Searching crystals that contain molybdenum for a chosen Fermi velocity

Which of 10 crystals that contain molybdenum has a Fermi velocity of 3.3 ×10⁵ m/s, within 0.1 ×10⁵ m/s? We calculate the Fermi velocity with LDA in Elk, one candidate at a time. Before these calculations, the structures had been relaxed with another method, r2SCAN.

We already have the mean atomic mass for all candidates, as listed below.

```
candidate  structure  mean atomic mass (u)
TiMo            C2/m                  71.9
TiMo3           Immm                  83.9
TiMo       CsCl type                  71.9
MoSiC2          P3m1                  37.0
NbMo3           Immm                  95.2
HfMoCN          P3m1                  75.1
NbVMo2        P4/mmm                  83.9
MoAs          I4_1md                  85.4
NbMoSiC          R3m                  57.2
WMo3            Immm                 117.9
```

For crystals that contain molybdenum, a higher mean atomic mass has mostly gone together with a higher Fermi velocity in earlier results, and this helps us decide which candidate to try.

The search starts with NbMo3, which gives 7.0 ×10⁵ m/s.

The value lies above the target. We therefore choose a crystal with a lower mean atomic mass, namely MoSiC2 (37.0 u), which gives 3.4 ×10⁵ m/s.

That is close enough to 3.3 ×10⁵ m/s, and the search among the crystals is complete.